The volume per atom of ScN (rock salt) as a function of the share of Sc replaced by Al

To find the share of Sc replaced by Al that brings the volume per atom of ScN (rock salt) to 10.951 Å³ within 0.200 Å³, a series of PET-OMat-S calculations was run in UPET. Calculations are, however, available only at 0, 25, 50, 75 and 100 %, so the answer must be drawn from these settings alone.

A first calculation at 50 % produces 10.209 Å³.

As the value is below the target and the direction is not yet known, a second point is taken at 25 %, giving 10.921 Å³. This falls within the tolerance, and the search concludes after two runs.